Locating a prescribed minimum direct gap within crystals that contain lutetium

Among 8 crystals that contain lutetium, the search looks for a minimum direct gap of 4.073 eV, allowing 0.100 eV. Each candidate is calculated separately with r2SCAN+D3(BJ) in the unnamed plane-wave code. From earlier calculations, the volume per atom is known for each candidate. The values are:

\begin{tabular}{lr}
\hline
candidate & volume per atom (Å³) \\
\hline
Lu2O3 (R-3) & 14.27 \\
BaLuIO2 (Cmcm) & 24.41 \\
Lu4TeSeC2 (R3m) & 24.84 \\
LaLuAl2O6 (P-3m1) & 12.27 \\
LuYIn2O6 (Imm2) & 13.10 \\
LuBiS2O (P4/nmm) & 20.71 \\
LuInCu2O4 (P-3m1) & 13.94 \\
Lu2GeTe (I-42d) & 34.97 \\
\hline
\end{tabular}

For crystals that contain lutetium, earlier results link a larger volume per atom to a smaller minimum direct gap in most cases. Candidates are chosen with this in mind.

The search starts with Lu4TeSeC2, which gives 0.504 eV.

This is too low, so the next candidate has a smaller volume per atom: LaLuAl2O6, with 12.27 Å³. It gives 4.409 eV.

A straight line through the two latest results gives a volume per atom of about 13.35 Å³. LuYIn2O6 comes nearest with 13.10 Å³, and its result is 2.892 eV.

After three runs, the search stops without a result. The target was 4.073 eV. The results and the search rule place the volume per atom of the wanted crystal between 12.27 Å³ and 13.10 Å³, and none of the remaining candidates has a volume per atom in this interval. The nearest value came from LaLuAl2O6, at 4.409 eV.